**Searching crystals of space group Imm2 for a wanted maximum zone-centre phonon frequency without LO shift**

This entry follows a search among 11 crystals of space group Imm2 for a maximum zone-centre phonon frequency without LO shift of 331.6 cm⁻¹, to within 20.0 cm⁻¹. Each candidate was calculated in turn with PET-OMAD-S in UPET. For reference, here is the mean nearest-neighbour distance of every candidate, taken from previous calculations.

```
candidate   mean nearest-neighbour distance (Å)
Al2GaSb2N                                  2.18
W5Si9Ge                                    2.59
Cd3TeSeS                                   2.62
GaSbTeS2                                   2.45
Re3WB8                                     1.95
Cd2HgSe2S                                  2.59
Hg3TeSeS                                   2.64
ZrHf2Ti2N5                                 2.17
Al2InSb3                                   2.69
Al3Sb2As                                   2.53
Zn3TeSeS                                   2.43
```

For crystals of space group Imm2, previous calculations suggest a simple rule: where the mean nearest-neighbour distance is larger, the maximum zone-centre phonon frequency without LO shift is mostly lower. The next candidate is picked accordingly. A first calculation for ZrHf2Ti2N5 yields a maximum zone-centre phonon frequency without LO shift of 575.4 cm⁻¹. The result lies above the target. We therefore moved to a larger mean nearest-neighbour distance and tried GaSbTeS2 (2.45 Å), which gives 326.1 cm⁻¹. That settles it. This crystal is the one looked for, after two runs in total.